The density of Al4Se3S (P3m1) depends on the biaxial strain in the (0001) plane. Which biaxial strain in the (0001) plane gives 3.284 g/cm³, within 0.008 g/cm³? PBE+D3(BJ) calculations in GPAW are used to find out. Runs are available only at -0.8, 0, +0.8 and +1.6 %.

At 0 %, the first run gives 3.304 g/cm³. Current value: too high. It is known that stretching a crystal usually lowers its density. That points to +1.6 %, which gives 3.230 g/cm³.

The last two runs, joined by a straight line, point to about +0.43 %. The closest available setting is +0.8 %, which gives 3.266 g/cm³. Result: no setting found. The target, 3.284 g/cm³, sits between the values for the neighbouring settings 0 % and +0.8 %. +0.8 % is nearest with 3.266 g/cm³. A linear estimate places 3.284 g/cm³ at about +0.42 %.